## Screening crystals that contain copper for a target volume per atom

The search covers 11 crystals that contain copper, with a target volume per atom of 20.6 Å³ and a tolerance of 0.5 Å³. The volume per atom of one candidate at a time is calculated with PBE in VASP.

Each candidate is listed below with its mean atomic mass, which is already known.

```
candidate         mean atomic mass (u)
MgCuAsCl (I-4m2)                  49.6
GaInCu2O4 (Pmma)                  47.0
Cu2HgSnSe4 (I-4)                  95.3
InCuSeS (P3m1)                    72.3
Mn2CuSi4 (Cmcm)                   40.8
Cu2SnO3 (Cc)                      49.0
Co3Cu (I4/mmm)                    60.1
InCuSe2 (Pmn2_1)                  84.1
Al2NiCu (R3m)                     44.1
CuSnO2 (Pm)                       53.6
Cu2HgSiTe4 (I-4)                 108.3
```

As a guide, earlier data on crystals that contain copper show that the volume per atom is mostly larger for those whose mean atomic mass is higher.

The search starts with InCuSe2, which gives 25.6 Å³. This is above the target, so the next candidate has a lower mean atomic mass: InCuSeS, with a mean atomic mass of 72.3 u. It gives 23.9 Å³. Drawing a straight line through the two latest results gives a mean atomic mass of roughly 49.4 u. Among the candidates left, MgCuAsCl (49.6 u) is closest and gives 20.3 Å³. This matches the target within the tolerance, so this crystal is the one sought.